At which strain along [001] under uniaxial stress does the minimum direct gap of AlAs (zinc blende) reach 1.95 eV, within 0.01 eV? I answered this with PBE+D3(BJ) calculations in VASP 6.6.1. The only settings available for runs are 0, +1.5, +3 and +4.5 %.

Starting at 0 %, I get 2.03 eV. The next run uses +3 % and gives 1.86 eV. I chose it because the first run, made at the extreme setting, gave a result that was too high, so only settings on one side were left. By a straight line through the two latest results the target lies at about +1.4 %. At +1.5 %, the closest available, I get 1.95 eV. This lies within the tolerance, which ends the search after three runs.